The question here: at what biaxial strain in the (0001) plane does the minimum direct gap of CsKHfF6 (P3m1) reach 7.14 eV, within 0.01 eV? We answer it with LDA calculations in GPAW. The structures used here had already been relaxed with PBEsol. In this set of calculations, runs are possible at -2.4, -1.2, 0, +1.2 and +2.4 % and nowhere in between.

Starting at +2.4 %, we obtain 6.86 eV. We started at the edge of the range and landed too low. From here the search can only go one way, so we try +1.2 %. This gives 6.96 eV.

From a linear estimate, the target should lie near −1.0 %. The closest setting available is −1.2 %, giving 7.10 eV. The last two runs, joined by a straight line, point to roughly −1.9 %. We take −2.4 %, the nearest option, which gives 7.14 eV. That is within the tolerance, so the search ends here after four runs.

Putting it all together, the runs appear below in the sequence they were carried out.

| strain (%) | minimum direct gap (eV) |
|---|---|
| 2.4 | 6.86 |
| 1.2 | 6.96 |
| −1.2 | 7.10 |
| −2.4 | 7.14 |